## Which of the crystals of space group I-42m that contain selenium has the density we want

I looked for a crystal with a density of 3.7 g/cm³, within 0.1 g/cm³, among 11 crystals of space group I-42m that contain selenium, working through them one at a time with r2SCAN in VASP.

The table below lists the mean atomic mass of each candidate, which was already known.

```
candidate   mean atomic mass (u)
Cu3AsSe4                      73
MgAg2GeSe4                    79
Au3AsSe4                     123
MgAl2Se4                      56
MgIn2Se4                      81
Zn2InCuSe4                    78
Zn2GaAgSe4                    78
BaAg2GeSe4                    93
InCd2AgSe4                    95
GaIn3Se4                      91
Ag3AsSe4                      89
```

In earlier results for crystals of space group I-42m that contain selenium, the ones with a higher mean atomic mass mostly have a higher density too, so I picked candidates with that in mind.

The search began with MgIn2Se4, at 4.7 g/cm³.

This was too high, which called for a lower mean atomic mass. I chose Cu3AsSe4 at 73 u, and the result was 5.6 g/cm³.

The result for Cu3AsSe4 moved away from the target, against the rule of thumb, so the mean atomic mass is clearly not all that counts. I carried on with the search from there. Being too high, the result pointed to a crystal with a lower mean atomic mass. That was MgAl2Se4, at 56 u, with a result of 3.7 g/cm³.

This is therefore the crystal the search was meant to find, reached after three runs.